Identifying a crystal with a specified minimum direct gap among crystals that contain zinc

The aim is to find which of 12 crystals that contain zinc has a minimum direct gap of 0.62 eV, within 0.10 eV. The minimum direct gap is calculated for one candidate at a time with G0W0@r2SCAN in VASP. The crystal structures had been relaxed with r2SCAN before these calculations.

The following table gives the known mean atomic mass of every candidate.

| candidate | mean atomic mass (u) |
|---|---|
| Zn3HgS4 (P3m1) | 66 |
| ZnCd5S6 (P3m1) | 68 |
| ZnS (R3m) | 49 |
| ZnHgSe2 (Pmn2_1) | 106 |
| HfZnO3 (R-3) | 58 |
| ZnCN2 (R-3m) | 26 |
| Mg2ZnCdO4 (P3m1) | 36 |
| MgZn3S4 (P3m1) | 44 |
| ZnTe (wurtzite) | 96 |
| MgZn3Te4 (P3m1) | 91 |
| Zn5Te4Se (Cm) | 92 |
| ZnBeSe2 (Pmn2_1) | 58 |

Among crystals that contain zinc, a higher mean atomic mass has mostly gone together with a smaller minimum direct gap in earlier results, and the choice was made accordingly.

ZnTe is calculated first. Its minimum direct gap is 2.49 eV. Because the result is too high, ZnHgSe2 is calculated next, as its mean atomic mass of 106 u is higher. It gives 0.67 eV. This crystal is therefore the one that was looked for.